Which of 10 films with (100) faces that contain arsenic has an ionisation energy of 4.839 eV, within 0.040 eV? To answer this, we calculate the ionisation energy with PBE in VASP, one candidate at a time.

For each candidate, the mean nearest-neighbour distance is known from earlier calculations:

| candidate | crystal structure | film | mean nearest-neighbour distance (Å) |
|---|---|---|---|
| Al2InAs2P(100) | Imm2 | 8.2 Å | 2.4472 |
| In3Sb2As(100) | Imm2 | 9.2 Å | 2.7343 |
| Al5AsP3N(100) | – | 8 Å, N at the surface | 2.2017 |
| InAuAsCl(100) | Pmn2_1 | 4.1 Å | 2.5165 |
| GaIn2AsP2(100) | Imm2 | 6.2 Å | 2.4612 |
| Al2GaSb2As(100) | Imm2 | 8.6 Å | 2.5456 |
| Ga5Sb4As(100) | I-4m2 | 4.3 Å | 2.5906 |
| Ga3SbAsP(100) | Imm2 | 4.1 Å | 2.4119 |
| Al2Ga3AsP4(100) | Imm2 | 3.9 Å | 2.3190 |
| LiMnAsO4(100) | I-4 | 5.0 Å | 1.7790 |

For films with (100) faces that contain arsenic, a larger mean nearest-neighbour distance has mostly gone together with a lower ionisation energy in earlier results. We use this to decide which candidate to try. The first candidate is Al2Ga3AsP4(100), with an ionisation energy of 5.684 eV. Too high. In3Sb2As(100), with a larger mean nearest-neighbour distance of 2.7343 Å, comes next. It yields 4.679 eV. A straight line through the last two results puts the target at a mean nearest-neighbour distance of about 2.6682 Å. Of the remaining candidates, Ga5Sb4As(100) comes nearest, with 2.5906 Å, and gives 4.797 eV. A linear estimate from the two most recent results suggests a mean nearest-neighbour distance of roughly 2.5395 Å. The closest candidate left is Al2GaSb2As(100), at 2.5456 Å, which yields 4.927 eV. After four runs, it is worth taking stock. The rule behind the search, together with the values computed so far, places the wanted mean nearest-neighbour distance between 2.5456 Å and 2.5906 Å. None of the candidates left to try has a value in that interval, so the search stops at this point. Of the crystals computed, Ga5Sb4As(100) came closest, at 4.797 eV.